The elastic constant C44 of 10 crystals that contain iron is calculated one candidate at a time, with MACE-MPA-0 in MACE 0.3.16, until one comes within 3.0 GPa of 18.9 GPa. Earlier calculations give the following values of volume per atom for the candidates.

| candidate | volume per atom (Å³) |
|---|---|
| Ba2FeSnO6 (P4/mmm) | 13.898 |
| MnFeNiPt (R3m) | 12.924 |
| Cr3FeS8 (R-3) | 14.965 |
| FeCu3 (Cu3Au type) | 12.218 |
| Mn3Fe3Sn2 (P-6m2) | 14.376 |
| CaMg9Fe2 (P6/mmm) | 21.527 |
| FeAuPt2 (P4/mmm) | 15.462 |
| InFeCo2 (P4/mmm) | 13.479 |
| Fe3Co2Ni (P4/mmm) | 11.709 |
| Hf2InFe4As (R-3m) | 14.368 |

Earlier results for crystals that contain iron show that a larger volume per atom mostly goes with a lower elastic constant C44. This tendency guided the choice of candidates.

The first calculation, for Hf2InFe4As, yields an elastic constant C44 of 45.5 GPa. To lower the result, a candidate with a larger volume per atom is selected: FeAuPt2 (15.462 Å³), giving 79.8 GPa. The calculation for FeAuPt2 moved the result away from the target, in contradiction to the rule of thumb. The volume per atom alone does not decide the outcome, and further candidates are calculated. Since the result is too high, CaMg9Fe2 is chosen next for its larger volume per atom of 21.527 Å³. Its calculated value is 18.8 GPa. This crystal is therefore the one sought.